Target density search across crystals that contain molybdenum

We go through 15 crystals that contain molybdenum one at a time, computing the density with HSE06 in the unnamed plane-wave code, until one lands within 0.3 g/cm³ of 4.9 g/cm³. Known beforehand for all candidates, the mean atomic mass is:

| candidate | mean atomic mass (u) |
|---|---|
| TaMoSi (Fmmm) | 101.7 |
| TaNbMo4 (Cmmm) | 109.6 |
| VMoSi2C4 (P3m1) | 31.4 |
| HfTaMoC3 (Imm2) | 81.9 |
| AlMo3 (Pm-3n) | 78.7 |
| TiMo2N (P4/nmm) | 63.4 |
| BaMoO4 (I4_1/a) | 49.5 |
| Al2W3Mo3 (R32) | 111.7 |
| Ru3Mo (P6_3/mmc) | 99.8 |
| TaMoCN (R3m) | 75.7 |
| Mo3Si (Pm-3n) | 79.0 |
| TiMoCN (P4mm) | 42.5 |
| MoAs (Pnma) | 85.4 |
| MoN (WC type) | 55.0 |
| Nb2Co3Mo (R-3m) | 76.4 |

Within crystals that contain molybdenum, earlier results show that a higher mean atomic mass mostly means a higher density. The search relies on this rule for these crystals only.

We begin the search at HfTaMoC3, which yields 12.2 g/cm³.

The result lies above the target. Next is VMoSi2C4, whose mean atomic mass is lower (31.4 u), and it yields 4.7 g/cm³.

The result meets the target of 4.9 g/cm³, so this crystal is the answer.